The target is a transverse speed of sound of 2.888 km/s, within 0.080 km/s, among 11 crystals of space group P3m1. Each candidate's transverse speed of sound is calculated in turn with LDA in CP2K 2026.2.

For each candidate, the mean nearest-neighbour distance is known from previous calculations:

```
candidate	mean nearest-neighbour distance (Å)
Hg4TeSe3	2.6541
LaYS3	2.7417
Al3Sb2As	2.5389
AlIn2SbAs2	2.5941
Cd2HgSeS2	2.5321
Al2GaSbAs2	2.4678
In2AsP	2.5551
ScAlP2	2.3932
Al2AsP	2.3770
Ga2AsP	2.3671
GaBP2	2.0621
```

The choice of candidates rests on earlier results for crystals of space group P3m1: those with a larger mean nearest-neighbour distance mostly have a lower transverse speed of sound.

I started with Al2AsP. Its transverse speed of sound comes out as 3.759 km/s.

The value is too high, so a larger mean nearest-neighbour distance is needed. Al3Sb2As, at 2.5389 Å, gives 2.878 km/s.

This is the crystal I was looking for, so the search ends here.